Strain along [0001] under uniaxial stress and the volume per atom of Mn3Al3Ir2 (P-6m2)

The task is to find the strain along [0001] under uniaxial stress that brings the volume per atom of Mn3Al3Ir2 (P-6m2) to 15.51 Å³. A deviation of up to 0.02 Å³ is accepted. We use PBE in VASP. Only the settings -2, -1, 0, +1 and +2 % are available for runs.

The first run, at −2 %, gives 15.02 Å³. The value so far is too low. It is known that stretching a crystal usually gives it more volume. The next run therefore used −1 % and gave 15.14 Å³. A straight line through the last two runs reaches the target at about +2.1 %. The nearest available setting is +2 %. It gives 15.50 Å³. This meets the target of 15.51 Å³ within the tolerance. The search ends after three runs.